Which of 9 crystals of space group Cmm2 that contain oxygen has a minimum direct gap of 2.58 eV, within 0.02 eV? To find out, we calculate the minimum direct gap for one candidate after another with LDA in GPAW. For each candidate, the volume per atom is known from earlier work, and the table below summarises it.

| candidate | volume per atom (Å³) |
|---|---|
| HfGe2SnO8 | 10.58 |
| ZrSiGe2O8 | 9.63 |
| Zr2GeSnO8 | 11.39 |
| Hf2GeSnO8 | 11.33 |
| SiGeSn2O8 | 10.03 |
| ZrGeSn2O8 | 11.26 |
| HfSiGe2O8 | 9.60 |
| SiGe2SnO8 | 9.45 |
| TiGeSn2O8 | 10.70 |

Among crystals of space group Cmm2 that contain oxygen, a larger volume per atom has mostly gone together with a larger minimum direct gap in earlier results. We use this to choose the next candidate.

The first candidate is HfGe2SnO8, and its minimum direct gap comes out as 2.00 eV. Because the result is too low, we choose Zr2GeSnO8 next, whose volume per atom of 11.39 Å³ is larger. Its value is 2.59 eV. That matches the target of 2.58 eV closely enough, and this crystal is the one the search was after.